Crystals of space group P4/mmm that contain oxygen screened for a target density

We look for a crystal with a density of 5.204 g/cm³, within 0.200 g/cm³, among 10 crystals of space group P4/mmm that contain oxygen. Candidates are calculated one at a time with MACE-MPA-0, using MACE. Each candidate's mean atomic mass is already available and is shown in the table below.

| candidate | mean atomic mass (u) |
|---|---|
| NbInPb2O6 | 71.8 |
| CuScO2 | 35.1 |
| Ba2TiRuO6 | 52.0 |
| TaPb2SbO6 | 81.3 |
| Ba3ZnP2O | 79.3 |
| CaNiO2 | 32.7 |
| Ca2NbBiO6 | 47.8 |
| SmTiSO2 | 52.5 |
| HfTiSn2O6 | 56.0 |
| TiPbSeO2 | 73.2 |

For crystals of space group P4/mmm that contain oxygen, earlier results indicate that the density is mostly higher where the mean atomic mass is higher. The choice of candidates follows this trend. We start with SmTiSO2, which gives 5.869 g/cm³. That is too high. A candidate with a lower mean atomic mass is needed, so Ca2NbBiO6 (47.8 u) comes next and gives 5.232 g/cm³. That value is close enough to 5.204 g/cm³, so this crystal is the one sought, found after two runs.